### The volume per atom of GaNi6Sn (P-6m2) as a function of biaxial strain in the (0001) plane

At which biaxial strain in the (0001) plane does the volume per atom of GaNi6Sn (P-6m2) come to 12.821 Å³, within 0.030 Å³? I answered this with PBE calculations in VASP. The available settings are 0, +1.2, +2.4 and +3.6 %. No runs are possible between or beyond these values.

I started at 0 %, which gave 12.292 Å³. The value so far is too low. Since stretching a crystal usually gives it more volume, I moved to +1.2 %, which gave 12.476 Å³.

The last two runs put the target at about +3.4 % on a straight line. At +3.6 %, the nearest available setting, I got 12.839 Å³. Since this lies within the tolerance, no further runs were needed. The search took three runs in total.